Minimum direct gap as a selection criterion within crystals that contain magnesium

Among 12 crystals that contain magnesium, which has a minimum direct gap of 3.8 eV, within 0.1 eV? To find out, we calculated the minimum direct gap of one candidate at a time with PBEsol in VASP 6.6.1.

For each candidate, the formation energy is already known from earlier calculations, as listed below.

| candidate | formation energy (eV/atom) |
|---|---|
| Mg2Cd2TeS3 (P3m1) | -0.89 |
| MgGeP2 (I-42d) | -0.29 |
| MgVSbO6 (Cm) | -2.08 |
| MgMnO3 (I4/mcm) | -2.04 |
| Mg3Zn4CdO8 (Pm) | -1.86 |
| CaMgTi2O6 (Imm2) | -3.11 |
| MgZnCd3Te5 (Cm) | -0.46 |
| KLiMgTe2 (I-4m2) | -1.01 |
| MgCd2HgTe4 (Cm) | -0.42 |
| Mg3ZnSi2Sn2O12 (P1) | -2.32 |
| LaYMgO4 (Aem2) | -3.28 |
| MgZn2Te2Se (I-4m2) | -0.59 |

For crystals that contain magnesium, earlier results indicate that the minimum direct gap is mostly smaller where the formation energy is higher. The choice of candidates follows this trend.

A first calculation for MgZnCd3Te5 gives 1.0 eV. Too low a value calls for a lower formation energy. The next candidate is LaYMgO4, at -3.28 eV/atom, and it gives 3.9 eV. The search is complete: this is the crystal being looked for.